## Search over biaxial strain in the (0001) plane for a prescribed density of Si6Ge7Sn (R3)

Objective: find the biaxial strain in the (0001) plane at which the density of Si6Ge7Sn (R3) reaches 4.35 g/cm³ within 0.01 g/cm³. Each run is a PBEsol calculation in GPAW. Runs are available only at the following settings: -1.6, -0.8, 0, +0.8 and +1.6 %.

First run: setting -0.8 %, result 4.29 g/cm³.

As stretching a crystal usually lowers its density, a value that is too low indicates on which side to continue. The next run uses -1.6 % and yields 4.34 g/cm³.

The search is terminated: the tolerance is satisfied after two runs.